### Tuning the maximum gap near the Fermi level of SiGeN2O (P2_1) through the share of N replaced by S

The aim here is to find the share of N replaced by S at which SiGeN2O (P2_1) has a maximum gap near the Fermi level of 1.642 eV, to within 0.060 eV, using PBE in CP2K 2026.2. All calculations start from structures that had already been relaxed with PBEsol. Runs can be carried out at 0, 8.33, 12.5 and 25 % but not in between or beyond these settings.

The first run, at 25 %, gives 0.959 eV.

Next came 12.5 %, which gave 1.507 eV. It was chosen because the first run, made at the outermost setting, had produced a value that was too low, leaving only the settings on one side.

A linear estimate from the last two results puts the target near 9.4 %. We therefore run at 8.33 %, the closest available setting, and obtain 1.795 eV.

The search ends without a setting that meets the tolerance. The target of 1.642 eV lies between the results for 8.33 % and 12.5 %, two neighbouring settings, but neither is close enough. The nearer of the two is 12.5 %, with 1.507 eV, and a straight line between the two results reaches the target at about 10.5 %.

For reference, every run described above is collected in the following table, in the order it was carried out.

| share replaced (%) | max. gap near the Fermi level (eV) |
|---|---|
| 25 | 0.959 |
| 12.5 | 1.507 |
| 8.33 | 1.795 |